### Tuning the mean nearest-neighbour distance of AlGaSbAs (R3m) by means of the strain along [0001] under uniaxial stress

At what strain along [0001] under uniaxial stress does the mean nearest-neighbour distance of AlGaSbAs (R3m) reach 2.4981 Å, to within 0.0010 Å? This is answered with a series of PBEsol calculations in VASP 6.6.1. Runs are possible at -2, -1, 0, +1 and +2 % and at no other setting.

A first calculation at 0 % returns 2.5077 Å. At this point the result is too high. It is known that stretching a crystal usually moves its atoms apart, so the search moves to −2 %, obtaining 2.4954 Å. Since −2 % and 0 % bracket the target, −1 % is tried next and gives 2.5013 Å. Between −2 % and −1 %, which are neighbours among the available settings, the result passes through 2.4981 Å without either run landing within the tolerance. The closest result is 2.4954 Å, from −2 %. Interpolating linearly gives an estimate of about −1.5 %.

The following table records each of the runs in turn, from first to last.

```
strain (%)	mean nearest-neighbour distance (Å)
0	2.5077
-2	2.4954
-1	2.5013
```